Which of 10 crystals of space group C2/m had a formation energy of −0.792 eV/atom, within 0.070 eV/atom? To find out, we calculated the formation energy of one candidate at a time, using PBE in VASP. For each candidate, the mean nearest-neighbour distance was available from earlier calculations, and we gathered these values into the table below.

```
candidate      mean nearest-neighbour distance (Å)
HfRuPb2O6                                     2.14
Cr2PbAs2H2O10                                 1.63
Li2GePbS4                                     2.49
TiWSn6                                        2.96
ZrBe                                          2.49
SiPb2N2Cl2                                    2.21
TaNb5C2N4                                     2.19
Al5Co2Pt3                                     2.53
FeCo                                          2.44
HfZnO3                                        1.99
```

Our choice was guided by earlier results for crystals of space group C2/m. In those, a larger mean nearest-neighbour distance had mostly come with a higher formation energy.

We began with Cr2PbAs2H2O10 and obtained a formation energy of −1.425 eV/atom. This was too low, so next we chose a crystal with a larger mean nearest-neighbour distance: HfZnO3, whose mean nearest-neighbour distance is 1.99 Å. It gave −2.651 eV/atom. Here the rule of thumb failed: the result for HfZnO3 was further from the target than before. Other things besides the mean nearest-neighbour distance played a part, so we went on. Since the value was too low, the next candidate needed a larger mean nearest-neighbour distance. We took Al5Co2Pt3 (2.53 Å), which gave −0.798 eV/atom. With −0.798 eV/atom, Al5Co2Pt3 reached the target, so we stopped after three runs.